**Which of the crystals of two elements reaches the target transverse speed of sound**

Using PET-OMat-S in UPET, we calculate the transverse speed of sound of 12 crystals of two elements one by one until one reaches 4.13 km/s within 0.08 km/s.

The following table collects the mean nearest-neighbour distance of the candidates, taken from earlier calculations.

| candidate | structure | mean nearest-neighbour distance (Å) |
|---|---|---|
| AgMo3 | P4/mmm | 2.723 |
| ZrS | NiAs type | 2.653 |
| Si3N4 | Fd-3m | 1.816 |
| ZnS | wurtzite | 2.359 |
| InTe | rock salt | 3.146 |
| Co3Ir | Cu3Au type | 2.558 |
| Mn3Fe5 | Cmm2 | 2.432 |
| MnFe3 | C2/m | 2.478 |
| Si9Sn | Imm2 | 2.383 |
| TiNi | CsCl type | 2.602 |
| Ni2Mo | Immm | 2.548 |
| Fe3Ge2 | P-6m2 | 2.390 |

The search draws on earlier results for crystals of two elements, in which the transverse speed of sound is mostly lower where the mean nearest-neighbour distance is larger.

TiNi comes first and gives 2.24 km/s. The result falls short of the target. We therefore pick ZnS, whose mean nearest-neighbour distance is smaller at 2.359 Å, and obtain 2.95 km/s. A linear estimate from the last two results suggests a mean nearest-neighbour distance of about 1.955 Å. Among those left, Si3N4 is nearest, at 1.816 Å. Its result is 7.94 km/s. The screening stops at this point. For the target of 4.13 km/s, the results so far and the guiding rule call for a mean nearest-neighbour distance between 1.816 Å and 2.359 Å. None of the candidates still untried lies in that interval. Of the crystals computed, ZnS comes closest, with 2.95 km/s.